We search for the biaxial strain in the (001) plane that brings the mean nearest-neighbour distance of Fe2Ni3Pt3 (Pmm2) to 2.488 Å, with a tolerance of 0.001 Å. Each run uses PBEsol in VASP 6.6.1. The calculations can be set up for the following settings and no others: 0, +0.8, +1.6 and +2.4 %.

The search begins at 0 %, with a result of 2.496 Å. The first result, taken at an end of the range, was too high. This leaves only one direction open. Running with +0.8 % gives 2.493 Å. A straight line through the last two points hits the target at about +2.13 %. At +2.4 %, the closest available, we obtain 2.482 Å. The last two runs define a line that meets the target near +1.53 %. Running at +1.6 %, the nearest setting, gives 2.488 Å. The deviation from the target of 2.488 Å is within the tolerance, so no further runs are needed.